**Tuning the band gap of Mg3H4O5 (P-3m1) by strain along [1-100] under uniaxial stress**

The band gap of Mg3H4O5 (P-3m1) is to reach 4.051 eV, within 0.006 eV, by a suitable choice of strain along [1-100] under uniaxial stress. Calculations with PBE+D3(BJ) in Quantum ESPRESSO find it. We may compute the crystal at 0, +0.8, +1.6 and +2.4 % and at no other setting.

At 0 %, the first run gives 4.134 eV.

Since the first run sat at the end of the range and came out too high, the search can move in one direction only. Step: +1.6 %, giving 4.048 eV. This is within the tolerance, and the search stops here, after two runs.